## Setting the lattice parameter a of MgSnN2 (P3m1) through the choice of share of Sn replaced by Si

At which share of Sn replaced by Si does the lattice parameter a of MgSnN2 (P3m1) reach 3.1945 Å, within 0.0200 Å? PBE+D3 calculations in SIESTA 5.4.2 answer this. The available settings are 0, 33.3, 66.7 and 100 %, and no others.

Starting point: 33.3 %, giving 3.3362 Å. Since one run cannot tell which way lowers the value, the next run is at 0 %, giving 3.4604 Å. The linear estimate from the last two runs is about 71 %, so the next run is at 66.7 %, the closest available setting: 3.2044 Å. Done: 66.7 % gives 3.2044 Å, within the tolerance.